**Finding a crystal with a chosen minimum direct gap among crystals of space group P3m1 that contain selenium**

The question here is which of 12 crystals of space group P3m1 that contain selenium has a minimum direct gap of 0.63 eV, within 0.04 eV. We calculate the minimum direct gap for one candidate at a time, using PBEsol+D3(BJ) in GPAW.

Earlier calculations provide the formation energy of every candidate, as summarized in the following table.

\begin{tabular}{lr}
\hline
candidate & formation energy (eV/atom) \\
\hline
Al4TeSe2S & -0.5428 \\
MgCdSe2 & -0.8254 \\
Zn2SeS & -0.7281 \\
Ga8Te2Se3S3 & -0.4979 \\
BeCdSeS & -0.6000 \\
BeCd3TeSe3 & -0.4273 \\
Ga4TeSeS2 & -0.5199 \\
Zn4TeSe2S & -0.5605 \\
Zn3BeSe4 & -0.6120 \\
ZnCd3TeSe3 & -0.4412 \\
MgCd3TeSe3 & -0.5487 \\
Cd3SnTeSe3 & -0.3111 \\
\hline
\end{tabular}

In crystals of space group P3m1 that contain selenium, as earlier results show, the minimum direct gap mostly decreases as the formation energy becomes higher. This served as our guide in the search. The first candidate is Zn3BeSe4, and its minimum direct gap comes out as 1.80 eV. The result is above the target. We therefore pick Cd3SnTeSe3, whose formation energy is higher at -0.3111 eV/atom, and obtain 0.63 eV. That matches the target of 0.63 eV, and the search stops after two runs.